Runs with PBEsol in SIESTA 5.4.2 were carried out on LiMoN2 (R3m) to find the biaxial strain in the (10-10) plane that gives a Fermi velocity of 3.056 ×10⁵ m/s, within 0.007 ×10⁵ m/s. The structures used here had been relaxed beforehand with PBE. For this question, results can be obtained at -1, 0, +1 and +2 % only.

A first run was made at +2 %, giving 2.917 ×10⁵ m/s.

As the value from the first run, made at the edge of the available settings, was too low, only settings on one side are left to be considered. The run with 0 % gives 3.009 ×10⁵ m/s.

The linear estimate based on the last two runs is about -1.0 %. Since -1 % is the nearest available setting, it was chosen, giving 3.055 ×10⁵ m/s.

As the target is reached within the tolerance, the search is stopped. Three runs were made in all.

A summary of all runs is given below, arranged in the order of their execution.

| strain (%) | mean Fermi velocity (×10⁵ m/s) |
|---|---|
| 2 | 2.917 |
| 0 | 3.009 |
| -1 | 3.055 |